The target is a band gap of 6.04 eV, within 0.20 eV, among 8 crystals with the zinc-blende structure. Each candidate is calculated separately with r2SCANh in VASP.

For each candidate, the volume per atom is known from earlier calculations:

```
candidate  volume per atom (Å³)
ZnSe                      22.72
KCl                       43.14
CaSe                      35.27
CdSe                      28.94
RbBr                      57.94
CdTe                      35.28
GaSb                      28.62
KBr                       50.17
```

Earlier results for crystals with the zinc-blende structure show that those with a larger volume per atom mostly have a larger band gap. This guides the choice. For CaSe, the first candidate, the band gap is 4.22 eV. That is too low, so a crystal with a larger volume per atom comes next: KCl, with 43.14 Å³. It gives 6.04 eV. This crystal is the one looked for, found after two runs.